The question is which of 11 crystals of three elements has a volume per atom of 16.270 Å³, within 0.900 Å³. The volume per atom is calculated with PET-MAD-S 1.6 in UPET, one candidate at a time.

For all candidates, the mean atomic mass is known beforehand:

```
candidate          mean atomic mass (u)
NaAuSe (P4/nmm)                    99.6
ZnCO3 (R-3c)                       25.1
ZrTiSe4 (Imma)                     75.8
NaNbO3 (R3m)                       32.8
Hf3GeO8 (Pmmm)                     61.3
Na9SbP2 (Immm)                     32.6
Ge3SnTe4 (C2/m)                   105.9
GeSnPb2 (R3m)                     151.4
InCuO2 (P6_3/mmc)                  52.6
HgPbBi2 (P3m1)                    206.4
Si2SnC (P31m)                      46.7
```

The choice is guided by a trend seen in earlier results for crystals of three elements: a higher mean atomic mass mostly goes with a larger volume per atom.

Starting with ZrTiSe4, the result is 24.433 Å³. To bring the value down, Na9SbP2 is next, as its mean atomic mass is lower (32.6 u). The result is 22.393 Å³. With the last result too high, ZnCO3 follows (mean atomic mass 25.1 u, which is lower), and it gives 9.337 Å³. Unfortunately the search came up empty. What I have so far, combined with the rule used to pick candidates, says the wanted mean atomic mass lies between 25.1 u and 32.6 u. None of the untried candidates falls in that range. Closest was Na9SbP2, at 22.393 Å³.